Lattice parameter a of Ag (hcp) as a function of share of Ag replaced by In

The aim is to find the share of Ag replaced by In at which the lattice parameter a of Ag (hcp) equals 2.950 Å to within 0.020 Å. Calculations were performed with PET-OMat-S in UPET. The computed settings are restricted to 0, 37.5, 87.5 and 100 %.

The first run, at 100 %, gives 3.414 Å. A value that is too high at the very end of the range leaves only the settings on one side to be tried, and the search accordingly moved to 87.5 %, where the result was 3.387 Å.

The value approached the target but did not reach it. The next run, at 37.5 %, yields 3.079 Å. The last two results, connected by a straight line, meet the target at about 17 %. At 0 %, the closest available setting, the result is 2.936 Å. This meets the target within the tolerance, so the search terminates.

The complete set of runs, in the order performed, is given in the following table.

```
share replaced (%)  a (Å)
100                 3.414
87.5                3.387
37.5                3.079
0                   2.936
```